This section searches 11 crystals of space group Imm2 that contain selenium for a minimum direct gap of 0.5 eV, with a tolerance of 0.1 eV. We compute the minimum direct gap of one candidate after another with LAK in VASP. The geometries rest on PBEsol, with which we relax each crystal before the calculations reported here. We know the mean atomic mass of all candidates in advance, as the table below shows.

| candidate | mean atomic mass (u) |
|---|---|
| Zn5TeSeS3 | 63.0 |
| MgZn2Se3 | 65.3 |
| Mg2Hg3Se5 | 104.5 |
| Zn3TeSeS | 72.5 |
| Mg3TeSeS | 51.9 |
| Cd3Te2Se | 111.9 |
| SnPb2TeSe2 | 136.4 |
| Sn2SeS3 | 68.8 |
| Cd2Hg3Te4Se | 141.6 |
| Cd3TeSeS | 96.0 |
| ZnCdHgSe3 | 102.5 |

The choice of the next candidate follows a trend seen in earlier results for crystals of space group Imm2 that contain selenium: a higher mean atomic mass mostly comes with a smaller minimum direct gap.

1. For Cd3Te2Se, our first candidate, the calculation yields 1.3 eV.
2. The value lies above the target. We therefore choose SnPb2TeSe2, with a higher mean atomic mass of 136.4 u, and obtain 0.5 eV.

The result meets the target of 0.5 eV, so this crystal is the one sought.